To identify the biaxial strain in the (0001) plane giving an in-plane stress of -0.7 GPa (tolerance 0.1 GPa) for InSbSe3 (R3m), we performed PBEsol+D3 calculations in SIESTA at several settings. Runs are available at -1.5, -0.75, +0.75 and +1.5 % and at no other settings.

We began at +0.75 %, which yields 0.7 GPa. The current value is too high. As more stretching needs more tensile stress, the appropriate next setting is -1.5 %, and this yields -1.5 GPa. A straight line through the last two runs reaches the target at about -0.68 %. The nearest available setting is -0.75 %, which gives -0.7 GPa. This meets the target within the tolerance, and the search is therefore complete.